### Screening crystals of three elements for a target minimum direct gap

Among 9 crystals of three elements, we look for one whose minimum direct gap equals 0.50 eV, within 0.10 eV, calculating one candidate after another with vdW-DF-C09 in SIESTA.

Below, each candidate appears with its known mean atomic mass.

| candidate | mean atomic mass (u) |
|---|---|
| LaYO3 (P3m1) | 55 |
| Mg2ZnO3 (Pmmm) | 27 |
| MoSnO5 (P2_1/m) | 42 |
| Al2TeSe (R3m) | 65 |
| Ag2PbS2 (P-3m1) | 97 |
| KGaO2 (R-3m) | 35 |
| Al2TeSe (P6_3mc) | 65 |
| Al4Se3S (P3m1) | 47 |
| Li2SnTe3 (Imm2) | 86 |

The choice follows a trend in earlier results for crystals of three elements: where the mean atomic mass is higher, the minimum direct gap is mostly smaller. The search begins with LaYO3. Its minimum direct gap comes out at 4.34 eV. Since the value is too high, the next choice is Ag2PbS2, with a higher mean atomic mass of 97 u. The calculation returns 0.39 eV. This is too low, so the next candidate has a lower mean atomic mass: Li2SnTe3, at 86 u. It gives 0.48 eV. That identifies the crystal in question, which ends the search after three runs.